Target: mean nearest-neighbour distance of Bi2Te2S (R3m) equal to 2.9669 Å (tolerance 0.0020 Å). Varied: pressure. Method: PBE+D3(BJ), GPAW 26.7.0. No runs are provided outside the set 0, 1.5, 3 and 4.5 GPa.

The search starts at 1.5 GPa, which gives 2.9501 Å. Value so far: too low. Physically, pressure usually brings the atoms closer together. The search therefore moves to 0 GPa, with the result 2.9674 Å.

This value meets the target within the tolerance, and the search is finished after two runs. Interpolation between runs places exactly 2.9669 Å at about 0.04 GPa.